**Searching crystals of space group P-6m2 for a target elastic constant C12**

The aim is to find, among 10 crystals of space group P-6m2, a crystal whose elastic constant C12 comes to 37.5 GPa within 6.0 GPa. The elastic constant C12 of one candidate at a time is calculated with PBEsol in the unnamed code. The table below shows the mean nearest-neighbour distance of every candidate, as known from earlier calculations.

| candidate | mean nearest-neighbour distance (Å) |
|---|---|
| Ti4InSnC2 | 2.33 |
| W2MoC3 | 2.19 |
| HfMo3N4 | 2.14 |
| Nb6AlSiC4 | 2.28 |
| Ti2Ta2VN5 | 2.13 |
| TaV2N3 | 2.09 |
| BaAlSi | 2.83 |
| Nb2SiC | 2.35 |
| HfNb3N4 | 2.20 |
| Mo2BAs | 2.34 |

Among crystals of space group P-6m2, earlier results indicate that a larger mean nearest-neighbour distance mostly goes with a lower elastic constant C12, so the search was steered by the mean nearest-neighbour distance of each candidate.

1. A first calculation, for TaV2N3, returns 198.8 GPa.
2. Being above the target, this calls for a larger mean nearest-neighbour distance. The next candidate is therefore BaAlSi, whose mean nearest-neighbour distance of 2.83 Å leads to 35.1 GPa.

This crystal is therefore the one the search was looking for, found after two runs.